## Tuning the density of Mg2TiGeO6 (R3) by biaxial strain in the (0001) plane

At what biaxial strain in the (0001) plane does the density of Mg2TiGeO6 (R3) reach 4.375 g/cm³, within 0.009 g/cm³? To be settled by PBE calculations in VASP. Only -1.6, -0.8, 0, +0.8 and +1.6 % can be run, and nothing else is available.

The first calculation, at 0 %, comes out at 4.274 g/cm³.

As the value is too low and stretching a crystal usually lowers its density, the search moves to -1.6 %. This gives 4.370 g/cm³.

Inside the tolerance, so search finished. Total: two runs.